# Finding the biaxial strain in the (0001) plane that gives Al3As2P (P3m1) a wanted volume per atom

The task: find the biaxial strain in the (0001) plane at which Al3As2P (P3m1) has a volume per atom of 21.83 Å³, to within 0.02 Å³. Each run is a GFN1-xTB calculation in tblite. The choice is limited to -0.5, 0, +0.5 and +1 %, the only settings at which runs can be made.

A first run at -0.5 % gives 21.37 Å³. So far the result is too low. We know that stretching a crystal usually gives it more volume, so we move to +0.5 % and get 21.67 Å³. A straight line through the last two runs reaches the target at about +1.03 %. The nearest available setting is +1 %, which gives 21.82 Å³. This meets the target within the tolerance, and the search ends.